At which pressure does the band gap of RbAgI2 (P-3m1) reach 3.527 eV, within 0.010 eV? Calculations with HSE06 in VASP answer this. The structures used here were relaxed with PBEsol before these calculations were made. Only the values 0, 1, 2, 3 and 4 GPa can be sampled in the calculations.

The search begins at 0 GPa, which gives 3.385 eV.

Run one used the outermost setting, and the value came out too low. The remaining settings are all on one side. The search moved to 2 GPa. This run gave 3.508 eV.

The direction was right, but the step was too small. A run further on, at 3 GPa, gives 3.556 eV.

The search stops here with no result within the tolerance. The neighbouring settings 2 GPa and 3 GPa bracket the target of 3.527 eV. The closer one is 2 GPa, at 3.508 eV. A linear estimate between them puts the target at about 2.4 GPa.